# Search for a specified density of states near the Fermi level among crystals of space group P-6m2

Among 10 crystals of space group P-6m2, a crystal with a density of states near the Fermi level of 1.9 states/eV per atom within 0.1 states/eV per atom is sought. The density of states near the Fermi level is obtained for one candidate after another from rev-vdW-DF2 calculations in VASP 6.6.1. The geometries were taken from an earlier relaxation with r2SCAN.

The mean atomic masses of the candidates are known beforehand and are tabulated below.

```
candidate,mean atomic mass (u)
Ru9Mo,101
Pt9Mo,185
Cd2AsI,107
In2CdSnO6,56
Pt6RhIr,183
ZrTaInC,100
ScZrInC,66
Cd2AsBr,95
ZrAlInC,61
ZrHfInC,99
```

Among crystals of space group P-6m2, a higher mean atomic mass has in earlier results mostly gone with a higher density of states near the Fermi level. The choice of candidates is guided accordingly.

For Ru9Mo, the first candidate, the calculated density of states near the Fermi level is 0.9 states/eV per atom.

Since the result falls short of the target, the next candidate should have a higher mean atomic mass. This is Pt6RhIr (183 u), which gives 1.9 states/eV per atom.

This crystal meets the target of 1.9 states/eV per atom within the tolerance and is the one sought.